# The density of crystals that contain aluminium and a search for a target value

We search 12 crystals that contain aluminium for one with a density of 2.94 g/cm³. A deviation of up to 0.20 g/cm³ is accepted. Each candidate is calculated in turn with PBE in GPAW.

The table below lists the mean atomic mass of each candidate. These values are already known.

```
candidate,structure,mean atomic mass (u)
AlCuAu2,I-4m2,121.1
LaAl2BiO6,P-3m1,49.8
LuMgAlO4,I4mm,41.5
BaAlGe,P-6m2,79.0
AlGaInH9,P3m1,18.4
ZrAl2,cubic Laves,48.4
TaAl2,Cmmm,78.3
Mg3Al2N4,C2/c,20.3
AlB3N4,Amm2,14.4
Al4AsP3,P-43m,34.5
AlBiO3,Pmm2,56.8
Sc2AlInN4,Cm,36.0
```

Among crystals that contain aluminium, a higher mean atomic mass mostly goes with a higher density. Earlier results show this. We use it to choose the next candidate.

We start with TaAl2. The calculation gives 8.00 g/cm³. This result is too high. A crystal with a lower mean atomic mass is tried next. That is AlGaInH9, with a mean atomic mass of 18.4 u. It gives 2.60 g/cm³. The last two results define a straight line. That line reaches the target at a mean atomic mass of about 22.2 u. Of the candidates left, Mg3Al2N4 is nearest (20.3 u). It yields 3.04 g/cm³. The value meets the target of 2.94 g/cm³. The search ends with this crystal.